We determine the biaxial strain in its plane at which the maximum zone-centre phonon frequency without LO shift of MoTeS (single layer) reaches 412.40 cm⁻¹ within 1.00 cm⁻¹, using PBE calculations in VASP. The accessible settings are limited to -2, -1, 0, +1 and +2 %.

Starting from 0 %, the result is 402.57 cm⁻¹. The value falls short of the target. Since a single run gives no direction, we try −1 % next, obtaining 407.45 cm⁻¹. Next comes −2 %, the setting closest to the linear estimate of about −2.0 %. It gives 412.16 cm⁻¹. This lies within the tolerance of the target, so the search ends after three runs.